The basal-plane phonon-limited resistivity at 300 K of 12 crystals that contain aluminium is calculated one candidate after another with r2SCAN in the unnamed plane-wave code, until one is within 1.0 μΩ cm of 4.6 μΩ cm. The table below lists the Drude plasma energy of each candidate, taken from earlier calculations.

| candidate | Drude plasma energy (eV) |
|---|---|
| AlCu3 (P4/mmm) | 8.9 |
| Al3Ni2 (P-3m1) | 5.4 |
| AlRu5 (P-62m) | 4.4 |
| Al3Cu2Ru (P4/mmm) | 5.6 |
| Hf2AlC (R-3m) | 4.3 |
| Ti3AlCu2 (P4/mmm) | 4.3 |
| Al3NiCuRu (P4mm) | 5.3 |
| ZrTaAl2 (P4/mmm) | 5.3 |
| Al3Co2Ru (P4/mmm) | 4.5 |
| TiAl3Ni2 (P4/mmm) | 4.5 |
| Al3CoNiRu (P3m1) | 4.2 |
| TaAlC2 (R-3m) | 4.6 |

For crystals that contain aluminium, earlier results indicate that the basal-plane phonon-limited resistivity at 300 K is mostly lower when the Drude plasma energy is higher. This rule guided the next choice.

1. Starting with Al3Co2Ru, the calculated basal-plane phonon-limited resistivity at 300 K is 6.9 μΩ cm.
2. Because the result is too high, TaAlC2 is calculated next, as its Drude plasma energy of 4.6 eV is higher. It gives 26.0 μΩ cm.
3. The result for TaAlC2 moved away from the target, against the rule of thumb. The Drude plasma energy therefore does not determine the result alone. Since the value is too high, the next candidate should have a higher Drude plasma energy. Al3Cu2Ru (5.6 eV) is chosen and gives 6.1 μΩ cm.
4. The value is above the target, and AlCu3, with a higher Drude plasma energy of 8.9 eV, is tried next. It gives 4.1 μΩ cm.

This is the crystal being searched for, and the search ends after four runs.